Calculations with PBEsol in VASP 6.6.1 are used to determine the biaxial strain in the (110) plane at which the density of ScAlN2 (P4/mmm) comes to 4.097 g/cm³, within a tolerance of 0.009 g/cm³. For this question we are restricted to runs at -1.6, -0.8, 0, +0.8 and +1.6 %.

At -0.8 %, the initial run gives a value of 4.218 g/cm³. The result up to this point is too high. It is known that stretching a crystal usually lowers its density, so the setting has to be shifted accordingly, and with +0.8 % the calculation gives 4.125 g/cm³. A straight line through the last two runs reaches the target at about +1.28 %. The nearest available setting is +1.6 %, and there the result is 4.079 g/cm³. The search ends without a suitable setting. The results for the neighbouring settings +0.8 % and +1.6 % lie on either side of the target of 4.097 g/cm³, but neither falls within the tolerance. The closer of the two is +1.6 %, with 4.079 g/cm³, and a straight line between the two results would reach the target at about +1.29 %.